### The band gap of MgTiO3 (R-3) as a function of strain along [11-20] under uniaxial stress, with a search for a target value

At which strain along [11-20] under uniaxial stress does the band gap of MgTiO3 (R-3) reach 3.603 eV, within 0.006 eV? I answer this with PBE calculations in SIESTA. The geometries used here had been relaxed with PBEsol in advance. Only the settings -3, -2, -1 and 0 % can be calculated here.

Starting at 0 %, I get 3.626 eV. At the extreme setting used first, the computed value is too high. The remaining settings lie on a single side, and -2 % is taken next. It gives 3.562 eV. A linear estimate gives about -0.7 %. The nearest setting to that is -1 %, where the result is 3.602 eV. This falls within the tolerance, so I ended the search.